**A search of crystals that contain aluminium for a specified minimum direct gap**

We search among 13 crystals that contain aluminium for a crystal with a minimum direct gap of 4.247 eV, within 0.100 eV. We calculate the minimum direct gap for one candidate at a time with PBEsol in FLEUR. The crystal structures come from a prior relaxation with LDA.

The following table gives the known mean atomic mass of each candidate.

```
candidate,structure,mean atomic mass (u)
AlAuO2,R-3m,64.0
GaAlSb2,P3m1,85.1
TaAlO4,P-4m2,45.3
YAl3O6,R3,26.6
Y6AlInN8,C2/m,49.2
AlGaO3,R3c,28.9
Sc2AlInO6,R3,32.8
AlAs,zinc blende,51.0
Al5GaN6,P31m,24.1
AlP,wurtzite,29.0
AlCuO2,R-3m,30.6
Sc3AlIn2N6,C2/m,39.6
Ca2TaAlO6,I4/m,38.4
```

The choice of candidates follows a trend seen in earlier results for crystals that contain aluminium. In these, a higher mean atomic mass usually comes with a smaller minimum direct gap.

We start with YAl3O6 and obtain a minimum direct gap of 5.188 eV.

A higher mean atomic mass should lower the result, so we calculate Ca2TaAlO6, with 38.4 u, and find 4.158 eV.

The crystal thus meets the target of 4.247 eV, and no further candidate is needed.